## Picking out one of the crystals that contain germanium by its elastic constant C44

We are looking for a crystal among 8 crystals that contain germanium whose elastic constant C44 is 25.2 GPa to within 4.0 GPa. The elastic constant C44 is calculated for one candidate after another, using MACE-MPA-0 in MACE 0.3.16.

The table below lists the formation energy for each candidate, taken from earlier calculations.

| candidate | structure | formation energy (eV/atom) |
|---|---|---|
| Al3Ge2 | P4/mbm | 0.164 |
| Fe2SiGe | P-6m2 | −0.231 |
| Si5Ge5Pb2 | P3m1 | 0.190 |
| PtGeAs | half-Heusler | −0.280 |
| Ga4GeSb2Te | I-42m | −0.165 |
| Fe4Si3Ge | R3 | −0.391 |
| Ge3Sn3As8 | R-3m | 0.143 |
| SiGeO4 | P-42_1m | −2.274 |

Earlier results for crystals that contain germanium show that those with a higher formation energy mostly have a lower elastic constant C44. We used this to guide our choice of candidates.

We begin the search with SiGeO4 and obtain an elastic constant C44 of 181.8 GPa. The result is above the target. Following the rule of thumb, we turn to a higher formation energy and try Fe2SiGe (−0.231 eV/atom), which gives 82.3 GPa. We need to bring the value down, so the next crystal should have a higher formation energy. We pick Si5Ge5Pb2 (0.190 eV/atom) and get 22.3 GPa. That matches the target of 25.2 GPa, and so this crystal is the one sought. The search took three runs in total.